Using VASP with PBE, we screen 17 crystals with the Heusler structure that contain gold one by one for a maximum zone-centre phonon frequency without LO shift of 207.55 cm⁻¹ within 6.00 cm⁻¹.

The mean nearest-neighbour distance of each candidate is known from earlier calculations, as listed below.

| candidate | mean nearest-neighbour distance (Å) |
|---|---|
| AgAuPb2 | 3.170 |
| InAuSn2 | 3.185 |
| ScZn2Au | 2.785 |
| LuInAu2 | 3.002 |
| LiGa2Au | 2.780 |
| Ni2AuSn | 2.686 |
| ScGa2Au | 2.856 |
| InAg2Au | 2.913 |
| ScAuPb2 | 3.177 |
| Sc2AgAu | 2.960 |
| Ga2AuPd | 2.764 |
| CaInAu2 | 3.058 |
| ScAg2Au | 2.887 |
| RbNaAu2 | 3.400 |
| AgAuHg2 | 2.981 |
| YInAu2 | 3.032 |
| RbKAu2 | 3.562 |

Earlier results show that crystals with the Heusler structure that contain gold with a larger mean nearest-neighbour distance mostly have a lower maximum zone-centre phonon frequency without LO shift. The selection follows this trend. The first candidate, CaInAu2, gives 184.29 cm⁻¹. Since the value lies below the target, we turn to Sc2AgAu, whose mean nearest-neighbour distance is smaller at 2.960 Å. It gives 204.60 cm⁻¹. The target is reached by Sc2AgAu, at 204.60 cm⁻¹.